Calculations with PBEsol in Quantum ESPRESSO 7.5 were made, one candidate at a time, to find which of 8 crystals that contain calcium reached a refractive index of 2.373, within 0.020. The crystal structures had been relaxed with PBE before these calculations were made. Earlier calculations had provided the band gap for every candidate. These values are given in the following table.

<table>
<tr><th>candidate</th><th>band gap (eV)</th></tr>
<tr><td>CaTiO3 (Amm2)</td><td>2.310</td></tr>
<tr><td>CsCaCl3 (cubic perovskite)</td><td>5.149</td></tr>
<tr><td>CaCN2 (R-3m)</td><td>3.445</td></tr>
<tr><td>CaZrO3 (cubic perovskite)</td><td>3.241</td></tr>
<tr><td>CaF2 (fluorite)</td><td>6.936</td></tr>
<tr><td>CsCaBr3 (cubic perovskite)</td><td>4.215</td></tr>
<tr><td>CsCaBrCl2 (P4/mmm)</td><td>4.748</td></tr>
<tr><td>CaCl2 (Pnnm)</td><td>5.247</td></tr>
</table>

In selecting candidates, I relied on the trend found earlier for crystals that contain calcium: those with a larger band gap mostly showed a lower refractive index.

1. Starting with CsCaBr3, the refractive index was found to be 1.738.
2. As the result lay below the target, CaTiO3 was taken next for its smaller band gap of 2.310 eV, and it gave 2.364.

This crystal met the target within the tolerance, which concluded the search after two runs.